# A screen of bismuth-doped crystals for a given change in volume per atom

This record asks which of 14 bismuth-doped crystals has a change in volume per atom of 1.269 %, to within 0.100 %. The change in volume per atom is calculated for one candidate at a time with PBE in GPAW 26.7.0. The table below lists the distance to the site's neighbours of each candidate, taken from earlier calculations.

| candidate | crystal structure | defect | mean distance to neighbours (Å) |
|---|---|---|---|
| SiGeSn2O8 | Cmmm | Bi-doped, cell of 24 atoms | 2.178 |
| Zn2TeSe | P-4m2 | Bi-doped, cell of 32 atoms | 2.663 |
| Sn2TeSe | R-3m | Bi-doped, cell of 28 atoms | 3.115 |
| GeO2 | P4_12_12 | Bi-doped, cell of 24 atoms | 2.127 |
| Si5SnC6 | Cm | Bi-doped, cell of 48 atoms | 2.195 |
| SnGeSiC | R3m | Bi-doped, cell of 32 atoms | 2.625 |
| SiGe | R3m | Bi-doped, cell of 42 atoms | 2.703 |
| Zn2CdSe3 | P3m1 | Bi-doped, cell of 24 atoms | 2.689 |
| Sr2TiSnO6 | I4/m | Bi-doped, cell of 40 atoms | 2.182 |
| NbSiC2 | P6_3mc | Bi-doped, cell of 32 atoms | 2.315 |
| Ge | Pm-3m | Bi-doped, cell of 32 atoms | 2.889 |
| AlGa2As3 | P3m1 | Bi-doped, cell of 24 atoms | 2.667 |
| Si3Ge5 | P-43m | Bi-doped, cell of 32 atoms | 2.732 |
| Sn2SeS3 | Ima2 | Bi-doped, cell of 24 atoms | 3.092 |

Earlier results for bismuth-doped crystals show that those with a larger distance to the site's neighbours mostly have a smaller change in volume per atom, and this guided the choice of candidates.

The search begins with Bi-doped AlGa2As3, whose change in volume per atom comes out at 2.812 %. To bring the value down, a candidate with a larger distance to the site's neighbours is needed. Bi-doped Ge, whose distance to the site's neighbours is 2.889 Å, gives 2.186 %. The value is above the target, so Bi-doped Sn2SeS3 is chosen for its larger distance to the site's neighbours of 3.092 Å. Its result is 0.821 %. The search was closed at this point. Its rule, together with the values found so far, narrows the distance to the site's neighbours of the crystal sought to between 2.889 Å and 3.092 Å. None of the candidates still untried lies within that range, and the closest result remains Bi-doped Sn2SeS3's, at 0.821 %.